Finding the biaxial strain in the (001) plane at which MgF2 (rutile) reaches a target minimum optical phonon frequency

At what biaxial strain in the (001) plane is the minimum optical phonon frequency of MgF2 (rutile) equal to 69.42 cm⁻¹, within 2.00 cm⁻¹? We answer with CHGNet 0.3.0 runs in the chgnet package. Only the settings -3, -2, -1 and 0 % can be used for runs.

Run 1, at 0 %, gives 87.69 cm⁻¹. Too high already at the end setting: this leaves only the settings on one side. Trying -1 % next gives 84.55 cm⁻¹. Not far enough yet. The next run, further along at -3 %, gives 56.35 cm⁻¹. A linear estimate gives about -2.1 %. The nearest setting that can be run is -2 %. It gives 69.97 cm⁻¹. Close enough to 69.42 cm⁻¹, within the tolerance. Done.

The following table summarizes every run described above, in order.

| strain (%) | min. optical phonon at Γ (cm⁻¹) |
|---|---|
| 0 | 87.69 |
| -1 | 84.55 |
| -3 | 56.35 |
| -2 | 69.97 |